Search across 11 crystals of space group P-3m1 that contain nitrogen. Target density: 11.89 g/cm³ ± 0.20 g/cm³. Each candidate is run with LDA in VASP.

Mean atomic mass is already known for all candidates:

```
candidate	mean atomic mass (u)
Ga2InN3	49.4
Y2InN3	55.8
Ta3WN4	97.8
HfNb2N3	67.7
HfTi3AlN3	48.9
Zr3CN2	52.3
Ti4Nb2CN	50.4
HfMoN2	75.6
ZrHfN2	74.4
Ru3WN4	67.9
Sc2InN3	41.1
```

Guide for the selection: in earlier results for crystals of space group P-3m1 that contain nitrogen, mean atomic masses and densities mostly rise together.

Run 1, Sc2InN3: 6.00 g/cm³.

Result too low. Next candidate ZrHfN2, mean atomic mass 74.4 u, higher than before. Result 10.87 g/cm³.

A straight line through the last two results puts the target at a mean atomic mass of about 81.4 u. Closest remaining: HfMoN2 (75.6 u), giving 11.97 g/cm³.

Target met. This crystal ends the search after three runs.